Calculations with r2SCAN in the unnamed code are used to find out which pressure brings the minimum direct gap of Si3N4 (P6_3/m) to 5.331 eV, to within 0.006 eV. No settings other than 0, 3, 6 and 9 GPa can be used in the calculations.

The first run, at 0 GPa, gives 5.204 eV. Since the first result was too low and it came from the setting at the very end of the range, the search had to move in the only direction left. This led to 3 GPa, which gave 5.250 eV. A linear estimate from the last two runs gives about 8.3 GPa. The next run is therefore made at 9 GPa, the nearest available setting, and gives 5.332 eV. With this value inside the tolerance, the search is finished.

For reference, the runs described so far are summarised below in the order in which they were done.

| pressure (GPa) | minimum direct gap (eV) |
|---|---|
| 0 | 5.204 |
| 3 | 5.250 |
| 9 | 5.332 |